Target: a density of 4.8 g/cm³, within 0.1 g/cm³, among 12 crystals that contain arsenic. Candidates were calculated one by one with MACE-MPA-0+D3(BJ) in MACE. The table lists the known mean atomic mass of every candidate.

| candidate | mean atomic mass (u) |
|---|---|
| Ga6SbAs2P3 (Cm) | 65.24 |
| As3H5O10 (P-1) | 21.66 |
| Al3AsP2 (P3m1) | 36.30 |
| RuAs2 (Pnnm) | 83.64 |
| Al2Ga2AsP3 (Pm) | 45.16 |
| AlGa5As6 (Cm) | 68.76 |
| B2AsN (P-4m2) | 27.64 |
| Al2Ga2SbAs3 (Cmm2) | 67.49 |
| Al6Sb2As3P (Cm) | 55.10 |
| ZnSnAs2 (I-42d) | 83.48 |
| La2AsN (R-3m) | 91.69 |
| GaB3AsN3 (Pmm2) | 27.39 |

The choice is guided by earlier results for crystals that contain arsenic: in these, a higher mean atomic mass usually comes with a higher density. For RuAs2, the first candidate, the density is 8.4 g/cm³. The result is above the target, so we moved to GaB3AsN3, whose mean atomic mass is lower at 27.39 u. It gives 3.7 g/cm³. A straight line through the last two results puts the target at a mean atomic mass of about 40.55 u. Of those left, Al3AsP2 comes nearest (36.30 u), and it gives 2.9 g/cm³. Al3AsP2 does not follow the rule of thumb: its result lies further from the target, so the mean atomic mass alone is not enough. We continued. Since the value falls short, we chose Ga6SbAs2P3, with a higher mean atomic mass of 65.24 u, and obtained 4.8 g/cm³. That identifies the crystal sought, and no further candidates are needed.